Screening crystals of two elements by minimum direct gap

The question was which of 11 crystals of two elements has a minimum direct gap of 3.43 eV, within 0.10 eV. The minimum direct gap had to be calculated with PBE in CP2K 2026.2 for one candidate at a time. The structures were not relaxed in these calculations but had been relaxed with PBEsol before.

Each candidate's mean atomic mass, known in advance, is given below:

| candidate | structure | mean atomic mass (u) |
|---|---|---|
| SnC | R3m | 65 |
| TiO2 | P6_222 | 27 |
| SnO2 | P6_222 | 50 |
| SnO2 | P3_221 | 50 |
| GeO2 | P6_3/mmc | 35 |
| Al2S3 | R-3c | 30 |
| SiO2 | Cmce | 20 |
| NiF2 | P4_2/mnm | 32 |
| HfSe2 | P2_1/c | 112 |
| CO2 | P6_3/mmc | 15 |
| CdSe | P6_3mc | 96 |

In earlier results for crystals of two elements, the mean atomic masses and minimum direct gaps mostly move in opposite directions, a higher mean atomic mass going with a smaller minimum direct gap. I used this when choosing among the candidates. Starting with NiF2, I obtained a minimum direct gap of 1.67 eV. That is too low, so I took a crystal with a lower mean atomic mass next: CO2, with a mean atomic mass of 15 u. It gave 3.98 eV. Joining the last two results by a straight line suggests a mean atomic mass of about 19 u. I took SiO2 (20 u), the nearest of those left, and obtained 5.39 eV. The value for SiO2 departed from the target rather than approaching it. The mean atomic mass therefore cannot be all that matters, but the search continued. To bring the value down, the next crystal needed a higher mean atomic mass. I took Al2S3, with 30 u, and the result was 2.78 eV. The last two results, taken on a straight line, point to a mean atomic mass of about 28 u. With 27 u, TiO2 comes nearest of the remaining candidates, and its result was 3.47 eV. This is the crystal sought. The search took five runs in total.